Using VASP 6.6.1 with r2SCAN, we search for the strain along [100] under uniaxial stress at which the volume per atom of SiGe3 (C2/m) equals 22.29 Å³ to within 0.01 Å³. Calculations can be run only at the settings 0, +0.5, +1 and +1.5 %.

The first run, at 0 %, gives 22.04 Å³. We know that stretching a crystal usually gives it more volume. With the current value too low, this points to +1 % as the next setting, and the run there gives 22.23 Å³.

A linear estimate from the last two runs points to about +1.32 %. The nearest setting we can use is +1.5 %, and it gives 22.29 Å³. Since this falls within the tolerance, the search ends after three runs.